# Screening films with (11-20) faces for a given surface energy

We searched 14 films with (11-20) faces for a surface energy of 0.474 J/m² within 0.100 J/m², calculating one candidate at a time with MACE-MPA-0 in MACE.

Below are the mean nearest-neighbour distances of the candidates, as found in earlier calculations.

| candidate | crystal structure | film | mean nearest-neighbour distance (Å) |
|---|---|---|---|
| ZnSiN2(11-20) | R3m | 9.3 Å | 1.77 |
| HfTaC2(11-20) | R-3m | 4.8 Å | 2.19 |
| TaSnS2(11-20) | P6_3/mmc | 4.9 Å | 2.51 |
| AlInO3(11-20) | R3m | 8.1 Å | 1.90 |
| GaInSb2(11-20) | P3m1 | 4.4 Å | 2.69 |
| Na2TaNbO6(11-20) | R-3 | 8.3 Å | 2.01 |
| ZrHfC2(11-20) | P-6m2 | 5.0 Å | 2.20 |
| BaAl2P2(11-20) | P6_3/mmc | 7.9 Å | 2.50 |
| GaInP2(11-20) | R3m | 4.1 Å | 2.37 |
| EuGdO2(11-20) | R3m | 7.7 Å | 2.22 |
| Sn3Te2Se(11-20) | P-3m1 | 4.4 Å | 2.88 |
| Al4AsP3(11-20) | R3m | 5.9 Å | 2.34 |
| PtTeSe(11-20) | P3m1 | 5.9 Å | 2.52 |
| NaInSe2(11-20) | R-3m | 6.0 Å | 2.71 |

The choice is guided by earlier results for films with (11-20) faces: where the mean nearest-neighbour distance is larger, the surface energy is mostly lower. We start with AlInO3(11-20), which gives 1.120 J/m². Since the value is too high, we pick HfTaC2(11-20) with its larger mean nearest-neighbour distance (2.19 Å) and obtain 3.107 J/m². With HfTaC2(11-20), the value went the wrong way, which shows that the mean nearest-neighbour distance is not the only factor. We go on. Since the value is too high, we pick NaInSe2(11-20) with its larger mean nearest-neighbour distance (2.71 Å) and obtain 0.406 J/m². That matches 0.474 J/m² within tolerance, and this crystal is the one looked for, found after three runs.